Our aim was to tune the share of Ga replaced by In until the density of GaN (wurtzite) came within 0.04 g/cm³ of 6.92 g/cm³. All runs were done in the unnamed plane-wave code with PBEsol. Our choice was restricted to the settings we could actually run, which were 0, 12.5, 50, 75 and 100 %.

At 50 %, the result is 6.64 g/cm³. This is lower than we want, and we need a second point to see which way to go. At 75 % we get 6.80 g/cm³. From a straight line through the last two runs we expect the target at about 94 %. The nearest setting is 100 %, giving 6.91 g/cm³. That lies within the tolerance of the target, so no more runs are needed.